Adjusting biaxial strain in the (001) plane to reach a target maximum atomic spin moment in Zr2VRu3Si3 (Amm2)

Target for this search: a maximum atomic spin moment of 0.810 μB for Zr2VRu3Si3 (Amm2), within 0.010 μB, set by choosing the biaxial strain in the (001) plane. The runs are done with BLYP in SIESTA. These results rest on structures relaxed earlier with PBEsol. Runs are possible only at the following settings: -1, 0, +1 and +2 %.

The search begins at 0 %, which gives 0.921 μB. That is too high, and one run does not show which way to go, so a second run follows at −1 %. It gives 0.813 μB. That is close enough to 0.810 μB, and the search stops after two runs.